# Search for a target volume per atom among crystals of space group P2_1/m

Calculations with PBEsol in VASP, made for one candidate at a time, are used to identify which of 14 crystals of space group P2_1/m has a volume per atom of 18.18 Å³, within 0.50 Å³. Listed below is the mean atomic mass of each candidate, known before the search.

| candidate | mean atomic mass (u) |
|---|---|
| Ge | 73 |
| TiS3 | 36 |
| MoTe2 | 117 |
| Sb | 122 |
| NaScSe2 | 56 |
| Al | 27 |
| TiO2 | 27 |
| Ga | 70 |
| HfTe3 | 140 |
| ZrSe3 | 82 |
| CaSb2 | 95 |
| LaTlTe2 | 150 |
| WS2 | 83 |
| RuS3 | 49 |

For crystals of space group P2_1/m, earlier results indicate that the volume per atom is mostly larger where the mean atomic mass is higher. This trend guides the choice.

The first candidate is CaSb2, with a calculated volume per atom of 27.19 Å³.

The value is above the target. Moving to a lower mean atomic mass, the search turns to TiS3 (36 u), which gives 18.14 Å³.

The result matches the target of 18.18 Å³ within the tolerance, so this is the crystal that was looked for.